## Finding a crystal of a chosen density of states near the Fermi level among crystals of space group P3m1 that contain platinum

A search is made among 13 crystals of space group P3m1 that contain platinum for a density of states near the Fermi level of 0.93 states/eV per atom, within 0.03 states/eV per atom. One candidate at a time is calculated, with WC in FLEUR. Structures were relaxed beforehand with PBEsol, not with the method used here. Listed below is the mean atomic mass of each candidate, known beforehand.

```
candidate  mean atomic mass (u)
FeCoPt                      103
Pt2RhIr                     171
Al2CuPt                      78
Al3NiPtRh                    73
AlCuPt                       95
CoNiPt                      104
CoNiPt2                     127
Al3CuPt                      68
CoPdPt                      120
AlIn5Pt3                    132
AlCoPt                       94
CoCuPt                      106
Fe3CoPt2                    103
```

Among crystals of space group P3m1 that contain platinum, a higher mean atomic mass has mostly gone with a higher density of states near the Fermi level in earlier results. The choice is guided by this. First candidate: Al3CuPt. Result: 0.20 states/eV per atom. Too low. Next comes CoPdPt, whose mean atomic mass is higher (120 u). Result: 1.04 states/eV per atom. A straight line through the last two points meets the target at a mean atomic mass of about 113 u. CoCuPt is taken as nearest, at 106 u, and gives 0.92 states/eV per atom. The target of 0.93 states/eV per atom is met by this crystal. The search is complete after three runs.